For Cd4Se3S (Cm), the goal is a volume per atom of 27.231 Å³ within 0.020 Å³, and the strain along [010] under uniaxial stress that gives it is sought through Stillinger-Weber calculations in LAMMPS 22 Jul 2025. Runs are possible at 0, +1, +2 and +3 % only, so the answer has to be one of these settings.

The first run, at +1 %, gives 27.088 Å³. With the value too low, the choice of the next setting follows from the fact that stretching a crystal usually gives it more volume. It is +2 %, with a result of 27.227 Å³. Here the target of 27.231 Å³ is met within the tolerance, after two runs in total.